### Finding the shear strain between [100] and [001] that gives Si2GeC (Pmm2) a target mean nearest-neighbour distance

For Si2GeC (Pmm2), find the shear strain between [100] and [001] that gives a mean nearest-neighbour distance of 2.074 Å, to within 0.001 Å. You compute each setting with PBEsol in SIESTA. Only the settings 0, +2.25, +4.5 and +6.75 % are available for runs.

The search begins at +2.25 %, which gives 2.081 Å. That is too high, and one run does not show which way to go, so the second run uses 0 %. It gives 2.085 Å.

A straight line through the last two runs reaches the target at about +6.2 %. The nearest available setting is +6.75 %, which gives 2.074 Å. That meets the target within the tolerance. The search ends here, after three runs.